The question is which of 15 crystals of space group P3m1 has a minimum direct gap of 1.596 eV, within 0.200 eV. The minimum direct gap is calculated one candidate at a time with r2SCAN+rVV10 in VASP 6.6.1. The geometries used here come from an earlier relaxation with r2SCAN. For every candidate, the mean atomic mass is known in advance. It is listed below.

```
candidate	mean atomic mass (u)
ZrSi3O8	25.3
ZnCd2HgTe4	125.1
ZrHfTiO6	46.0
Zn3Te2Se	88.4
ZnCd7Se8	92.8
MgZn7Se2S6	52.0
AlGaSbP	62.4
AlIn3Sb4	107.3
ZrSi3C4	27.9
AlIn3P4	61.9
TiSi3O8	21.7
HfSi3O8	32.6
HfSi2GeO8	36.3
Si3CO8	18.7
SiGe5	65.2
```

Earlier results for crystals of space group P3m1 show that those with a higher mean atomic mass mostly have a smaller minimum direct gap. This trend guides the choice of candidates. The calculation for AlIn3Sb4 comes first. It yields 0.400 eV. Too low, so we move to a lower mean atomic mass. The candidate is Zn3Te2Se, at 88.4 u. The calculation yields 1.126 eV. The target is estimated at a mean atomic mass of about 76.2 u by a straight line through the last two points, and SiGe5, with 65.2 u, is the closest remaining choice. It gives 0.706 eV. Contrary to expectation, SiGe5 moved the result away from the target. The mean atomic mass is only a rough guide. Since the result is below the target, we pick MgZn7Se2S6 with its lower mean atomic mass of 52.0 u. That gives 2.116 eV. A straight line through the last two results puts the target at a mean atomic mass of about 56.9 u. Of the crystals left, AlIn3P4 comes nearest with 61.9 u, and it gives 1.503 eV. This crystal meets the requirement. The search ends after five runs.